## Search over share of Sb replaced by As for a target longitudinal speed of sound of GaIn4Sb5 (Imm2)

For GaIn4Sb5 (Imm2), the share of Sb replaced by As is sought at which the longitudinal speed of sound equals 3.708 km/s to within 0.020 km/s. The runs were made in UPET 0.3.1 with PET-OMat-S. Only the settings 40, 60, 80 and 100 % are available for the runs.

A first run was made at 100 %, giving 4.037 km/s. Since the first run, at an extreme setting, gave a value that was too high, the settings on one side only are left. The next run is made with 80 %, giving 3.918 km/s. Drawing a straight line through the last two results gives about 45 % for the target. At 40 %, the nearest setting available, 3.661 km/s was found. As the target is enclosed by the runs at 40 % and 80 %, the setting 60 % between them was chosen. It gave 3.779 km/s. The search is concluded without a suitable setting being found. The target, 3.708 km/s, falls between the results for 40 % and 60 %, but both lie outside the tolerance. The best result is 3.661 km/s, obtained with 40 %, and the target would be reached at about 48 % by linear interpolation.